Determination of the pressure giving a set volume per atom for Si3Ge2SnC2 (Pm)

For Si3Ge2SnC2 (Pm), which pressure gives a volume per atom of 13.559 Å³ within 0.100 Å³? Calculations with PBEsol in GPAW 26.7.0 decide. Runs can be made only at 0, 5, 10, 15 and 20 GPa.

Starting at 0 GPa: 15.523 Å³.

The value is too high. Given that pressure lowers the volume per atom, the appropriate next setting is 5 GPa. The run with 5 GPa gives 14.860 Å³.

A straight line through the last two runs reaches the target at about 14.8 GPa. The nearest available setting is 15 GPa, which gives 13.879 Å³.

By a straight line through the last two points, the target lies at about 18.3 GPa. Next run at 20 GPa, the nearest possible setting, gives 13.491 Å³.

This is within the tolerance, and the search ends.